We looked for the strain along [0001] under uniaxial stress at which the minimum direct gap of CrIn2O6 (P-31m) comes to 0.558 eV, allowing a tolerance of 0.004 eV. Each run used PBE in CP2K 2026.2. The geometries used here come from an earlier relaxation with PBEsol, not with the method that produced the tabulated values. Bear in mind that we can only look at -3, -1.5, 0, +1.5 and +3 %, since those are the settings for which runs can be done here.

The first run, at 0 %, gives 0.609 eV. Too high so far, and one point is not enough to choose a direction. The second run, at +3 %, gives 0.644 eV. A straight-line estimate through the last two runs lands at about -4.4 %. Since -3 % is the nearest available setting, that was run next, giving 0.560 eV. This is within the tolerance of the target, so the search stops here after three runs.